We seek the pressure at which Ge4Te3Se (Pm) has a lattice parameter c of 5.7068 Å (tolerance 0.0100 Å). The lattice parameter c is calculated with PBEsol, using GPAW. Restrict the search to 0, 2, 4 and 6 GPa, since these are the only settings at which runs can be carried out.

Starting at 0 GPa, the calculation gives 5.8790 Å. The value so far is too high. Since pressure usually shortens the lattice parameters, the next setting to try is 2 GPa, which gives 5.7968 Å. Linearly, the target would lie at about 4.2 GPa. The closest setting available is 4 GPa. It gives 5.7286 Å. The last step went the right way but not far enough, so we go on to 6 GPa. It gives 5.6720 Å. The search ends without a match. Settings 4 GPa and 6 GPa sit next to each other and bracket 5.7068 Å, but both miss the tolerance. Of the two, 4 GPa comes closest with 5.7286 Å. Interpolating linearly gives an estimate of about 4.8 GPa for the target.